The question is at which biaxial strain in the (001) plane the minimum direct gap of GeC (zinc blende) reaches 2.821 eV, within 0.030 eV. Calculations with GFN1-xTB in tblite answer it. Runs are available only at 0, +1, +2 and +3 %.

The first setting is 0 %. It gives 3.019 eV.

The starting setting was the most extreme one available. Its value exceeded the target. Settings on the far side do not exist, so the search moved the other way. With +1 %, the value is 2.826 eV.

The search finished after two runs. The last result is within the tolerance.